Which of the crystals of space group P4/mmm that contain palladium has the wanted bulk modulus

The task is to find, among 9 crystals of space group P4/mmm that contain palladium, a crystal with a bulk modulus of 115.34 GPa, to within 4.00 GPa. Each candidate is calculated separately with PET-OMat-S in UPET 0.3.1. The volume per atom of each candidate has been calculated before. These results are collected below.

```
candidate   volume per atom (Å³)
HfZnPd6                     15.6
Zr2ZnPd                     18.7
BaPd2Sb2                    25.9
AuPd                        16.6
Fe4Ni2PdPt                  12.6
InAu2Pd                     18.0
PdRuSi4                     15.7
In4CuPd                     22.2
MnFePd2                     14.4
```

In earlier results for crystals of space group P4/mmm that contain palladium, crystals with a larger volume per atom mostly show a lower bulk modulus. The choice of candidate follows this trend. The search opens with In4CuPd, whose bulk modulus turns out to be 62.28 GPa. The result falls short of the target. So we look for a smaller volume per atom and take AuPd, with 16.6 Å³. Its result is 149.25 GPa. From the last two points, a straight line gives a volume per atom of about 18.8 Å³ for the target. We pick Zr2ZnPd, whose volume per atom of 18.7 Å³ is nearest, and obtain 114.56 GPa. That value is near enough to the target, and we stop here with this crystal.